Here I try to find, out of 13 crystals with the zinc-blende structure, one whose volume per atom is 21.81 Å³ within 0.60 Å³. Each candidate is calculated separately with CHGNet 0.3.0+D3(BJ) in the chgnet package.

For all candidates, the mean atomic mass is known in advance:

```json
[
  {"candidate": "ZnTe", "mean atomic mass (u)": 96.49},
  {"candidate": "AlN", "mean atomic mass (u)": 20.49},
  {"candidate": "AlP", "mean atomic mass (u)": 28.98},
  {"candidate": "AlAs", "mean atomic mass (u)": 50.95},
  {"candidate": "CdTe", "mean atomic mass (u)": 120.00},
  {"candidate": "InAs", "mean atomic mass (u)": 94.87},
  {"candidate": "BeTe", "mean atomic mass (u)": 68.31},
  {"candidate": "ZnSe", "mean atomic mass (u)": 72.18},
  {"candidate": "MgTe", "mean atomic mass (u)": 75.95},
  {"candidate": "GaSb", "mean atomic mass (u)": 95.74},
  {"candidate": "GaAs", "mean atomic mass (u)": 72.32},
  {"candidate": "BeSe", "mean atomic mass (u)": 43.99},
  {"candidate": "AlSb", "mean atomic mass (u)": 74.37}
]
```

I chose candidates with this in mind: among crystals with the zinc-blende structure, earlier results show that the volume per atom is mostly larger where the mean atomic mass is higher.

Starting with CdTe, I obtain a volume per atom of 34.66 Å³. Since the value is above the target, I choose BeTe, whose mean atomic mass is lower at 68.31 u. Its result is 21.75 Å³. With this result, the search is complete. This is the crystal I was after.